Which of 8 crystals of two elements has an electronic permittivity of 2.464 within 0.200? Candidates calculated in turn with PBEsol using Quantum ESPRESSO 7.5.

Band gap for each candidate, from earlier calculations:

```
candidate,band gap (eV)
WN2 (P-6m2),1.11
CaBr2 (rutile),4.35
LiF (rock salt),9.14
TlI (CsCl type),1.33
LiI (rock salt),4.30
SiC3 (P3m1),0.99
MgS (P6_3mc),3.32
La2O3 (P-3m1),3.79
```

The choice of candidates relies on earlier results for crystals of two elements, in which a larger band gap has mostly come with a lower electronic permittivity.

Began with SiC3, which gives 7.287.

Above target, so larger band gap next: CaBr2, band gap 4.35 eV, gives 3.247.

Too high, so the search moves to a larger band gap. LiF, with 9.14 eV, gives 2.083.

End of search, no crystal found. Bounds on band gap implied by the results and the guiding rule: 4.35 eV to 9.14 eV. No untried candidate lies inside these bounds. Closest: LiF (2.083).